The question for ZrPtGe (half-Heusler) is at which strain along [110] under uniaxial stress its minimum direct gap reaches 2.00 eV, within 0.01 eV. We answer it with mBJ calculations in VASP 6.6.1. All structures used here come from an earlier relaxation with PBEsol. Keep in mind that the calculations can only be done at -3, -2, -1 and 0 %.

We start at -1 % and get 1.92 eV.
This falls short of the target, but from one run the direction is unclear. A run at -2 % gives 1.84 eV.
From the last two runs, a linear estimate lands at about 0.0 %. The closest setting we can use is 0 %. Result: 2.00 eV.
Good enough: it is inside the tolerance band around 2.00 eV, so no further runs are needed.